Target: a density of 5.347 g/cm³ for LaP (rock salt), within 0.030 g/cm³, reached by adjusting the pressure. Method: MACE-MPA-0, in MACE 0.3.16. Within this protocol, a run can be made at each of 0, 2, 4 and 8 GPa, and at no setting outside this list.

The first run, at 8 GPa, gives 5.589 g/cm³. The value so far is too high. Since pressure raises the density, the next run moves to 2 GPa, which gives 5.220 g/cm³. The last two runs, joined by a straight line, point to roughly 4.1 GPa. The closest setting that can be used is 4 GPa, and it yields 5.352 g/cm³. The result lies close enough to the target of 5.347 g/cm³, and the search stops after three runs.

The table below lists all runs described above, in the order in which they were carried out.

```
pressure (GPa)  density (g/cm³)
8                         5.589
2                         5.220
4                         5.352
```